Searching crystals that contain tantalum for a wanted value of density

We searched among 14 crystals that contain tantalum for one with a density of 4.86 g/cm³, within 0.30 g/cm³, calculating the density of one candidate at a time with WC in SIESTA 5.4.2. For every candidate, the mean atomic mass had been known beforehand. The table below gave it.

```
candidate         structure  mean atomic mass (u)
Ta3Ag            Cu3Au type                   163
LuTaO4                 P2/c                    70
HfTa2C3               P-3m1                    96
TaSiGeC                 R3m                    73
Ti2Ta3C5               C2/m                    70
TaNbAg2O6                R3                    59
Ta2CuAu                Pmmm                   156
Ta2NbC3                Ima2                    82
TaSbO5                 I4mm                    55
TaAgO3     cubic perovskite                    67
TaNb2VN4               Pmm2                    59
Ba2TaBiO6              C2/m                    76
LuTaO4                P-4m2                    70
Ta2O5                  Cmmm                    63
```

Earlier data on crystals that contain tantalum showed a higher mean atomic mass mostly paired with a higher density. The next candidate was chosen with this in mind. A first run was made for Ta3Ag, giving 15.47 g/cm³. Being too high, the result led to the choice of TaSbO5, a crystal with a lower mean atomic mass of 55 u, which yielded 4.82 g/cm³. With the value inside the tolerance around the target of 4.86 g/cm³, this crystal was the answer, found after two runs.